A hunt through crystals of space group I4/mmm for a target maximum zone-centre phonon frequency without LO shift

Out of 12 crystals of space group I4/mmm, which one comes to a maximum zone-centre phonon frequency without LO shift of 257 cm⁻¹, within 40 cm⁻¹? We check the candidates one after another with PBEsol in VASP 6.6.1. The mean nearest-neighbour distance of every candidate is known from previous calculations. Here they are:

| candidate | mean nearest-neighbour distance (Å) |
|---|---|
| Zr3Hf2O10 | 2.182 |
| VNi3 | 2.460 |
| Li2As2C | 2.128 |
| Rb2HgO2 | 2.287 |
| HfAu2 | 2.870 |
| ZrRu2Si2 | 2.485 |
| LuAu2 | 2.929 |
| Ba2GeO4 | 2.151 |
| Ti2In | 2.852 |
| Li2PdH4 | 1.796 |
| YRh2Si2 | 2.517 |
| BaFe2As2 | 2.506 |

Previous results give us a rule of thumb for crystals of space group I4/mmm. When their mean nearest-neighbour distance is larger, their maximum zone-centre phonon frequency without LO shift is mostly lower, and this guides the choice.

1. ZrRu2Si2 goes first, and its maximum zone-centre phonon frequency without LO shift comes out at 494 cm⁻¹.
2. That is too high, so the next pick has a larger mean nearest-neighbour distance: YRh2Si2, at 2.517 Å. It gives 458 cm⁻¹.
3. The value lies above the target. A crystal with a larger mean nearest-neighbour distance should help, so HfAu2 (2.870 Å) is next, giving 149 cm⁻¹.
4. On a straight line through the last two results, the target falls at a mean nearest-neighbour distance of about 2.747 Å. So we try Ti2In, the closest one left at 2.852 Å, and get 236 cm⁻¹.

This is the crystal we were looking for.